At which thickness of a film with (110) faces does the minimum direct gap of LiF (rock salt) reach 6.364 eV, within 0.004 eV? This is answered with LDA (VWN) calculations in FLEUR MaX-R8.1. All structures used here come from an earlier relaxation with r2SCAN. Possible runs are restricted to the settings 4.3, 7.2, 10.1 and 12.9 Å.

A first calculation at 12.9 Å gives 6.377 eV.

Next run: 10.1 Å, which gives 6.366 eV. It was chosen because the first run used a setting at one end of the range and gave too high a value, so all remaining candidates lie on one side. Since this lies within the tolerance, the setting is accepted and the search ends.